### Finding a crystal with the wanted refractive index at 589 nm among crystals of three elements

Which of these 10 crystals of three elements has a refractive index at 589 nm of 5.04, within 0.10? I calculated the refractive index at 589 nm with r2SCAN+D3(BJ) in VASP 6.6.1, one candidate at a time. Earlier calculations already give the band gap for all candidates. Here they are:

```
candidate,band gap (eV)
Hg4Se3S (Pm),1.24
SiSbTe3 (R-3),0.74
Hg4Se3S (Cc),1.39
ScNbF8 (Amm2),4.64
Hg4Se3S (P-1),1.30
Al7InAs8 (P-3m1),0.00
ZnCN2 (R-3m),2.50
CdCN2 (R-3m),2.81
NbInF8 (Amm2),4.74
Al7InP8 (P-3m1),0.00
```

Earlier results for crystals of three elements show that those with a larger band gap mostly have a lower refractive index at 589 nm. I used this to guide the choice. The first candidate is SiSbTe3, and its refractive index at 589 nm comes out as 4.56. To bring the value up I chose Al7InAs8, with a smaller band gap (0.00 eV). It gives 5.08. That matches the target of 5.04 within the tolerance, so this crystal is the one, found after two runs.